We looked for a crystal with a formation energy of −0.3325 eV/atom, give or take 0.0500 eV/atom, among 11 crystals that contain lithium. Candidates were calculated one by one with PBE in GPAW 26.7.0. Earlier calculations have already provided the volume per atom for all candidates. They are:

```
candidate      structure  volume per atom (Å³)
LiSbSe2           P2_1/m                 24.60
LiZn3B            P6/mmm                 13.91
LiMn           CsCl type                 14.53
Li2P3               C2/m                 19.25
Li2HgI4              I-4                 38.75
Li2ZnSnS4            I-4                 21.92
KLi4Ag3S4          P-43m                 19.84
NaLiSe      half-Heusler                 22.77
LiAg3Cl4            C2/m                 20.99
Li2Cd4CuAu           R3m                 17.95
LiInTe2            I-42d                 33.94
```

Earlier results for crystals that contain lithium show that those with a larger volume per atom mostly have a lower formation energy. This helps decide which candidate to try next.

A first calculation for Li2Cd4CuAu gives a formation energy of −0.2014 eV/atom.

That is too high, so next comes a crystal with a larger volume per atom: KLi4Ag3S4, at 19.84 Å³. It gives −0.7256 eV/atom.

Drawing a straight line through the last two points, the target should sit near a volume per atom of 18.42 Å³. Li2P3 is nearest among those left, with 19.25 Å³, and comes out at −0.3535 eV/atom.

This crystal is the one we were after, and the search ends.